For K2TaCl6 (Fm-3m), the pressure is sought at which the volume per atom equals 24.738 Å³ within a tolerance of 0.100 Å³. The calculations use PET-OMAD-S in UPET. At settings other than 0, 0.5, 1 and 2 GPa, no runs could be done.

At 2 GPa, the first calculation yields 23.764 Å³. It is known that pressure lowers the volume per atom. With the current value too low, the search therefore moves to 0.5 GPa, where the result is 25.276 Å³. A linear estimate from the last two results places the target near 1.03 GPa. The run is made at 1 GPa, the closest available setting, and yields 24.691 Å³. This result is close enough to the target of 24.738 Å³, so the search stops here, after three runs in total.